### Ionisation energy screening across films that contain lead

Sought: a crystal, out of 11 films that contain lead, whose ionisation energy is within 0.03 eV of 4.87 eV. Method: HSE06. Program: VASP 6.6.1. One candidate per run. Structures: relaxed with PBEsol prior to the calculations reported here. The band gap of each candidate, known from earlier calculations, is listed below.

```
candidate,crystal structure,film,band gap (eV)
Hg2Pb3Te5(11-20),–,"11 Å, Hg at the surface",0.669
Pb3TeSe2(010),P2_1/m,4.4 Å,1.942
SnPb2Se3(11-20),P-3m1,8.5 Å,1.263
Pb3SeS2(11-20),P-3m1,8.4 Å,1.832
EuPb2S3(001),–,"9 Å, Pb at the surface",0.889
Sn2Pb3Te3Se2(010),Imm2,12.5 Å,0.874
SnPb4Se5(100),I4/mmm,8.6 Å,1.234
Pb2SeS(100),P4/nmm,6.4 Å,0.952
SnPb2TeSe2(100),Imm2,4.4 Å,1.558
SnPbSeS(11-20),R3m,12.6 Å,1.649
SnPbTeS(11-20),R3m,6.5 Å,0.688
```

Earlier results for films that contain lead show that those with a larger band gap mostly have a higher ionisation energy. This guides the choice of candidates. The first candidate is Sn2Pb3Te3Se2(010). Its ionisation energy comes out as 4.29 eV. The result is too low. SnPb2TeSe2(100), with a larger band gap of 1.558 eV, follows and gives 4.85 eV. This crystal satisfies the tolerance for the target value 4.87 eV, which ends the search after two runs.